## Matching a wanted mean nearest-neighbour distance within crystals that contain tantalum

The aim is to find, among 9 crystals that contain tantalum, a crystal with a mean nearest-neighbour distance of 1.73 Å, accepted within 0.02 Å. Each candidate is calculated separately with PBEsol, using VASP.

Each candidate's mean atomic mass is already known. The table below lists these values.

```
candidate,structure,mean atomic mass (u)
KNaTa2O6,Amm2,52
TaInN2O,C2/m,68
TaNbV2O10,P4,38
TaNbAs4,P2/c,96
TiTa2N3,P-6m2,75
Zr3Ta5Si8,Pm,88
SrTaPbBiO6,Amm2,78
Y3TaO7,C222_1,51
TaW3C4,Pm-3m,98
```

The choice of candidates is guided by earlier results for crystals that contain tantalum: there, a higher mean atomic mass mostly comes with a larger mean nearest-neighbour distance. The search begins with TaNbAs4, which gives 2.60 Å. The last result exceeds the target, so Y3TaO7 is calculated next, with a lower mean atomic mass of 51 u. It gives 2.09 Å. Because the value is too high, the search turns to TaNbV2O10, which has a lower mean atomic mass (38 u). The calculation gives 1.74 Å. This crystal is the one that was looked for, so the search ends here.